We ask at which share of Se replaced by Te the mean nearest-neighbour distance of LiAlSe2 (I-42d) reaches 2.50 Å, within 0.01 Å, and answer this with calculations using HSE06 in the unnamed code. We restrict the runs to 0, 25, 75 and 100 %, and no intermediate settings are computed.

A first run at 25 % returns 2.46 Å.

The value lies below the target. One run alone does not reveal the direction, so we try 75 % next and obtain 2.53 Å. The target of 2.50 Å falls between the results for 25 % and 75 %, and no setting lies between these two. Neither result is within the tolerance. The best available choice is 75 %, with 2.53 Å, while a straight line between the two results reaches the target at about 54 %.